**Finding the strain along [0001] under uniaxial stress at which Mg2Ni (P6_222) reaches a target volume per atom**

For Mg2Ni (P6_222), the strain along [0001] under uniaxial stress is varied until the volume per atom comes to 15.91 Å³, within 0.01 Å³. The calculations use LDA in VASP 6.6.1. Only the settings -3, -2, -1 and 0 % are available for runs.

Run 1, at 0 %: 16.00 Å³.

The current value is too high. Since stretching a crystal usually gives it more volume, the next run uses −1 %, which gives 15.92 Å³. This is within the tolerance, and the search ends after two runs.